### Selecting by change in volume per atom among boron-doped crystals that contain nitrogen

The task is to identify, from 9 boron-doped crystals that contain nitrogen, a crystal whose change in volume per atom equals 0.53 % within 0.03 %. I proceed candidate by candidate, calculating the change in volume per atom with r2SCAN in VASP 6.6.1. The following table summarises the distance to the site's neighbours of each candidate, taken from calculations carried out earlier.

| candidate | crystal structure | defect | mean distance to neighbours (Å) |
|---|---|---|---|
| Zr2HfCN2 | P-3m1 | B-doped, cell of 24 atoms | 2.32 |
| InN | rock salt | B-doped, cell of 32 atoms | 2.37 |
| Zr3HfCN3 | P3m1 | B-doped, cell of 32 atoms | 2.33 |
| Si3Ge3N8 | Imm2 | B-doped, cell of 28 atoms | 2.00 |
| W4MoN5 | P-6m2 | B-doped, cell of 40 atoms | 2.20 |
| TiN | rock salt | B-doped, cell of 32 atoms | 2.13 |
| TaNbCN | P3m1 | B-doped, cell of 36 atoms | 2.26 |
| CaCN2 | R-3m | B-doped, cell of 32 atoms | 1.33 |
| Ti4CN3 | R-3m | B-doped, cell of 32 atoms | 2.16 |

To choose among the candidates, I rely on a trend seen in earlier results for boron-doped crystals that contain nitrogen: where the distance to the site's neighbours is larger, the change in volume per atom is mostly larger as well. I began with B-doped InN, for which the change in volume per atom comes out as 1.69 %. This is too high, so I turned to a crystal with a smaller distance to the site's neighbours: B-doped Si3Ge3N8, whose distance to the site's neighbours is 2.00 Å. It gives -1.15 %. A straight line through the last two results puts the target at a distance to the site's neighbours of about 2.22 Å. Of the remaining candidates, B-doped W4MoN5 comes nearest, at 2.20 Å, and it gives 0.53 %. This is the crystal I was looking for, so the search ends here, after three runs.